# Finding the biaxial strain in the (001) plane at which SnO2 (rutile) reaches a target band gap

The band gap of SnO2 (rutile) is to reach 1.066 eV, within 0.010 eV, by a suitable choice of biaxial strain in the (001) plane. Calculations with PBEsol in Quantum ESPRESSO find it. Only the settings -2.4, -1.6, -0.8 and 0 % can be used for runs.

Start at -1.6 %: the result is 0.984 eV. One run below the target fixes no direction, so a second is made at -2.4 %, giving 1.061 eV. The result meets the target 1.066 eV within the tolerance, so no further run is needed.